Finding a target band gap within crystals of space group Cm

Which of 14 crystals of space group Cm has a band gap of 1.22 eV, within 0.10 eV? The band gap is calculated for one candidate at a time with r2SCAN in the unnamed code. The crystal structures had been relaxed with PBE before these calculations. As a guide, the known values of the mean atomic mass are listed below for each candidate.

| candidate | mean atomic mass (u) |
|---|---|
| AlGaInN3 | 42 |
| ZnCdGe2O4 | 48 |
| W2TeO9 | 53 |
| Al2Ga2AsN3 | 39 |
| MgZn3O4 | 36 |
| Ag4GeCS6 | 59 |
| Y2TaNO8 | 42 |
| Na4SiGeS5O | 31 |
| Na4SiGeSO5 | 25 |
| Ge2Sn5C5 | 67 |
| HfTa3Nb2N6 | 83 |
| Y2TaAsO8 | 47 |
| TaW5N6 | 99 |
| Si2SnC3 | 35 |

Among crystals of space group Cm, a higher mean atomic mass has mostly gone together with a smaller band gap in earlier results, and the choice of candidates is guided by this.

1. We start with Al2Ga2AsN3, which gives 0.00 eV.
2. Since the result is too low, the next candidate should have a lower mean atomic mass. We choose Na4SiGeSO5, with 25 u, and obtain 3.33 eV.
3. A linear estimate from the last two results places the target near a mean atomic mass of 34 u. The closest remaining candidate is Si2SnC3 (35 u), which yields 1.21 eV.

The search thus ends with this crystal, which meets the target within the tolerance.